This section reports on a search for the biaxial strain in the (110) plane at which InF3 (ReO3 type) attains a band gap of 3.72 eV, with a tolerance of 0.01 eV. All runs use LDA in CP2K. It should be noted that results can be obtained only at -3, -2, -1 and 0 %.

The initial run was made at -3 % and produced 3.78 eV.

The first run used the setting at one end of the range, and its value came out too high. That leaves only the settings on one side, so -1 % is tried next. It gives 3.72 eV.

This lies within the tolerance of the target, and the search is concluded after two runs.